We look for the number of layers that gives Tl2O (R-3m) an ionisation energy of 5.013 eV, to within 0.007 eV. Each run is an r2SCAN+D3(BJ) calculation in VASP. Each run must use one of the listed settings. These are 1, 2, 3 and 4 layers.

The first run, at 4 layers, gives 4.877 eV. The first run used the setting at one end of the range. Its result was too low. Only settings on one side remain, so 2 layers comes next. It gives 4.925 eV. Right direction, too short a step. We go on to 1 layer and get 5.017 eV. The result matches 5.013 eV within the tolerance. We stop here.